**Screening films with (100) faces by ionisation energy**

Which of these 11 films with (100) faces reaches an ionisation energy of 5.43 eV? A miss of up to 0.06 eV is allowed. We compute the ionisation energy of one candidate after another, using optB86b-vdW in VASP 6.6.1. Structural relaxation was done first, with r2SCAN, not with the method used for the values here.

Below is the band gap for each candidate. These values come from earlier calculations.

\begin{tabular}{lrrr}
\hline
candidate & crystal structure & film & band gap (eV) \\
\hline
IrSnSe(100) & P2\_1/c & 11.8 Å & 0.18 \\
B3Sb2As(100) & Imm2 & 3.6 Å & 0.92 \\
Si3Ge(100) & Pmn2\_1 & 7.8 Å, H-capped & 1.72 \\
Si3GeSn2(100) & Imm2 & 8.2 Å, H-capped & 0.64 \\
AlInP2(100) & P-4m2 & 6.0 Å & 0.50 \\
PbHBrO(100) & Pnma & 10.9 Å & 2.79 \\
Cd3SeS2(100) & Imm2 & 10.4 Å & 1.39 \\
Zn5TeS4(100) & I-4m2 & 7.8 Å & 1.38 \\
Li2MgZrO4(100) & I-4m2 & 10.5 Å & 3.09 \\
BaZn2P2(100) & I4/mmm & 7.9 Å & 0.37 \\
Al2BAsP2(100) & I-4m2 & 3.6 Å & 1.67 \\
\hline
\end{tabular}

Earlier results for films with (100) faces show a pattern. Those with a larger band gap mostly have a higher ionisation energy. This guides our choice. The first candidate is Cd3SeS2(100). Its ionisation energy comes out at 5.97 eV. The result is above the target. We move to AlInP2(100), with a smaller band gap of 0.50 eV. Its result is 5.45 eV. So this crystal is the one sought. We stop here.